The question is at which share of Nb replaced by Ta the volume per atom of NbVN2 (P3m1) reaches 11.79 Å³, to within 0.01 Å³. We answer it by calculation with PET-MAD-S 1.6 in UPET 0.3.1. We should keep in mind that runs can only be made at the following settings: 0, 33.3, 66.7 and 100 %.

We begin at 0 % and obtain 11.82 Å³.

With the first run at one end of the range and its value too high, there is only one direction left to search. 33.3 % comes next and yields 11.79 Å³.

This result is within the tolerance, so the search is finished.